The aim of this series of runs is to find the biaxial strain in the (001) plane at which the band gap of Ta2O5 (Cmmm) reaches 2.068 eV, within 0.005 eV. Each run is an AM05 calculation in Quantum ESPRESSO 7.5. Structural relaxation was done in a separate, earlier step with PBE, and the values here were computed on the resulting structures. The settings available for runs are -3, -1.5, 0, +1.5 and +3 %, and each run uses exactly one of them.

A first calculation at 0 % returns 2.099 eV.

The value is above the target. Since one run alone does not tell in which direction to go, a second one follows at +1.5 %, giving 2.070 eV. As this lies within the tolerance of the target, the search ended at this point.